Calculations with PBE in Quantum ESPRESSO were used to determine the pressure at which the volume per atom of YAl4BN6 (P3m1) reaches 10.395 Å³, within 0.030 Å³. No settings other than 0, 3, 6 and 12 GPa were considered in the calculations.

The value obtained in the first run, at 0 GPa, is 11.037 Å³. The next run used 3 GPa, which gave 10.853 Å³. This setting was chosen on the side indicated by physics, since pressure lowers the volume per atom and the preceding value was too high.

A linear estimate through the last two results gives about 10.5 GPa. The closest available setting, 12 GPa, is used next and yields 10.379 Å³. The deviation from the target is within the tolerance. The search was therefore closed.